# Finding the biaxial strain in the (0001) plane that gives MoS2 (P6_3/mmc) a chosen maximum zone-centre phonon frequency without LO shift

Using VASP with PBE+D3(BJ), we search for the biaxial strain in the (0001) plane at which the maximum zone-centre phonon frequency without LO shift of MoS2 (P6_3/mmc) equals 460.44 cm⁻¹ within 0.70 cm⁻¹. The set of available settings is limited to -1, 0, +1 and +2 %.

Starting at +1 %, we obtain 465.22 cm⁻¹.

That value is too high, but a single run does not show in which direction to move. A second run at +2 % gives 460.56 cm⁻¹.

This is within the tolerance, so the search stops here.